Among 11 crystals that contain silicon, we look for an effective hole mass of 1.590 mₑ, within 0.080 mₑ. Calculations with r2SCAN in VASP handle one candidate at a time. Before these calculations, the structures had already been relaxed with PBEsol.

Earlier calculations already give the minimum direct gap of each candidate. The table below lists them.

```
candidate,minimum direct gap (eV)
ZrHfSi2O8 (Amm2),3.9
Si2CO6 (C2),7.2
HfSi2SnO8 (Pm),3.0
TiSi2O6 (C2),4.8
Si4Ge5Sn (Cm),0.8
Si3CO8 (Cmmm),2.5
HfSiSn2O8 (I-4),3.1
SiSnSe4 (C2),1.3
ZrHfSi2Se8 (I-4m2),1.3
Mg2SiGeO6 (Cc),4.2
Si3GeO8 (Cmmm),4.7
```

The choice of candidates draws on a trend seen in crystals that contain silicon. There, a larger minimum direct gap mostly goes with a larger effective hole mass. We start with HfSi2SnO8. The calculation gives 1.704 mₑ. This is above the target. A candidate with a smaller minimum direct gap should help, and SiSnSe4 has one, at 1.3 eV. Its result is 1.041 mₑ. By a linear estimate, the target sits at a minimum direct gap of about 2.7 eV. The best match left is Si3CO8, whose minimum direct gap is 2.5 eV. The calculation gives 1.371 mₑ. What the search needed was a crystal with a minimum direct gap between 2.5 eV and 3.0 eV. Both the results so far and the rule guiding the search point to that range. Among the candidates not yet tried, none lies inside it. HfSi2SnO8 came nearest, with 1.704 mₑ.